Target: a strain normal to the plane of -2.1 % for CdTe (zinc blende), to within 0.2 %, by varying the biaxial strain in the (001) plane. Calculations were done with r2SCAN+D3(BJ) in GPAW 26.7.0. We can carry out calculations at -1.5, -0.75, +0.75 and +1.5 %, and at no other settings.

We started at -1.5 %, which gives 2.0 %. The current value is too high. As a crystal that is stretched in a plane usually gets thinner across it, -0.75 % is the sensible next step, and it gives 1.0 %. From the last two runs, a linear estimate gives roughly +1.58 %. The run at +1.5 %, the closest available, yields -2.1 %. Close enough to -2.1 %, so the search is complete.